We run VASP 6.6.1 with PBEsol on Zn2PI (R3m) and change the pressure until the density lands on 4.92 g/cm³, within 0.01 g/cm³. The settings we can actually compute are 0, 0.5, 1 and 1.5 GPa, and that is the full list.

The first run, at 0 GPa, gives 4.77 g/cm³. Right now we are too low. Here the physics helps: pressure raises the density. That points us to 1 GPa, which gives 4.93 g/cm³. We are within the tolerance now, so we can stop. In total it takes two runs. Interpolating between our runs, exactly 4.92 g/cm³ lies at about 0.938 GPa.